## Setting the volume per atom of TiWO5 (Pmc2_1) by variation of biaxial strain in the (001) plane

For TiWO5 (Pmc2_1), the biaxial strain in the (001) plane is varied until the volume per atom comes to 15.812 Å³ within 0.060 Å³. Method: PET-OMAD-S, program: UPET 0.3.1. Only the settings -2, -1, 0, +1 and +2 % are available for calculation.

At 0 %, 16.347 Å³ is obtained.

Result so far: too high. It is known that stretching a crystal usually gives it more volume. Accordingly, −1 % was run next and gave 16.117 Å³.

A straight line through the last two runs reaches the target at about −2.3 %. The nearest available setting, −2 %, gives 15.843 Å³.

The value is within the tolerance, and the search was stopped here, after three runs.